Which share of Ge replaced by Si yields the wanted Young's modulus in Mg2Ge (antifluorite)

Which share of Ge replaced by Si gives Mg2Ge (antifluorite) a Young's modulus of 107.48 GPa? A deviation of up to 0.50 GPa is accepted. The Young's modulus is calculated with PET-MAD-S 1.6 in UPET 0.3.1. Only 0, 25, 50, 75 and 100 % are open to calculation.

We start at 25 % and get 109.81 GPa. The value is too high, and one point gives no direction. A second run at 0 % gives 107.44 GPa. Close enough to the target of 107.48 GPa. The search ends after two runs.